### Selecting one of the crystals of space group P-4m2 by its net spin moment per atom

The question was which of 13 crystals of space group P-4m2 had a net spin moment per atom of 1.1 μB, within 0.1 μB. The net spin moment per atom was calculated with r2SCAN in VASP, one candidate at a time. Relaxation of the crystal structures had been carried out earlier, with PBEsol. Earlier calculations had already given the density of states near the Fermi level for every candidate. These values are collected below.

| candidate | DOS within 0.2 eV of the Fermi level (states/eV per atom) |
|---|---|
| Li2VSe2 | 0.291 |
| Fe3Co3Pb2C2 | 0.586 |
| RbCrCuN2 | 0.297 |
| FeCoNi3Pt3 | 0.705 |
| Co2Ni3Ru3 | 1.037 |
| ZnCuO2 | 0.395 |
| RbVCuN2 | 0.260 |
| MnFe3CoPd3 | 0.507 |
| VAlN2 | 0.270 |
| NaVCuN2 | 0.229 |
| Ca2ScMnBi4 | 0.460 |
| Fe3Co2Ni3 | 0.715 |
| Ca2HfMnBi4 | 0.384 |

Earlier results for crystals of space group P-4m2 had shown that those with a higher density of states near the Fermi level mostly had a larger net spin moment per atom, and this guided the choice. The first crystal calculated was RbCrCuN2. Its net spin moment per atom came out at 0.4 μB. The value lay below the target. The next candidate therefore had a higher density of states near the Fermi level: Fe3Co3Pb2C2, with 0.586 states/eV per atom, which gave 0.8 μB. A straight line through the two most recent results met the target at a density of states near the Fermi level of about 0.803 states/eV per atom. Since Fe3Co2Ni3 came nearest with 0.715 states/eV per atom, it was taken next and gave 1.7 μB. A straight line through the last two results put the target at a density of states near the Fermi level of about 0.629 states/eV per atom. Of the candidates left, FeCoNi3Pt3 came nearest, at 0.705 states/eV per atom, and it gave 1.1 μB. This result met the target of 1.1 μB within the tolerance, so the crystal sought had been identified after four runs.